We look for the thickness of a film with (111) faces that brings the electron affinity of Mg2C (antifluorite) to 1.828 eV (tolerance 0.010 eV), calculating with HSE12s in VASP 6.6.1. The crystal structures were relaxed beforehand with HSE06. Calculations can be done at 9.4, 12.5, 15.7 and 18.8 Å and at no other setting.

The first run, at 12.5 Å, gives 1.897 eV.

The value is above the target. To see which way the setting acts, we try 15.7 Å and get 1.829 eV. This meets the target, and we stop.